### Target mean nearest-neighbour distance for BP (P-6m2): search over biaxial strain in the (0001) plane

Using VASP 6.6.1 with rev-vdW-DF2, we vary the biaxial strain in the (0001) plane for BP (P-6m2) until its mean nearest-neighbour distance comes to 1.8914 Å, within 0.0040 Å. The setting can take the values -2, -1, 0, +1 and +2 %, and runs at intermediate settings are not possible.

The first run, at -1 %, gives 1.8347 Å.

So far the result is too low. It is known that stretching a crystal usually moves its atoms apart. This points to 0 % as the next setting, which yields 1.8532 Å.

From the last two runs, a linear estimate gives +2.1 %. At +2 %, the closest available setting, the result is 1.8903 Å.

That meets the target of 1.8914 Å within the tolerance. The search ends after three runs.